### Search over pressure for a set lattice parameter a of Ti3WO8 (P2/m)

Aim: find the pressure at which Ti3WO8 (P2/m) has a lattice parameter a of 4.631 Å (tolerance 0.002 Å). Method: PBEsol, run in Quantum ESPRESSO. Only 0, 2.5, 5 and 7.5 GPa can be run, and nothing else is available.

At 5 GPa the result is 4.644 Å. As the value is too high and pressure usually shortens the lattice parameters, the search moves to 7.5 GPa. This gives 4.631 Å. Inside the tolerance, so search finished. Total: two runs.